At which number of layers does the band gap of MoSeS (P-3m1) come to 1.59 eV, within 0.08 eV? We answer this with calculations using PBE0@PBE in GPAW. All structures used here had first been relaxed with r2SCAN+D3(BJ). Only the settings 1, 2, 3 and 5 layers were available for the calculations.

We start at 1 layer, which gives 2.87 eV. Because the starting setting was already at the edge of the range, a result that is too high leaves the search with only one direction to move in. Trying 2 layers next gives 2.04 eV.

That moved in the right direction, though not far enough. The next run is further on, at 3 layers, with 1.57 eV. Since the result now agrees with the target within the tolerance, no further runs are needed.

For reference, every run from this section is collected in the following table, in the order it was carried out.

| layers | band gap (eV) |
|---|---|
| 1 | 2.87 |
| 2 | 2.04 |
| 3 | 1.57 |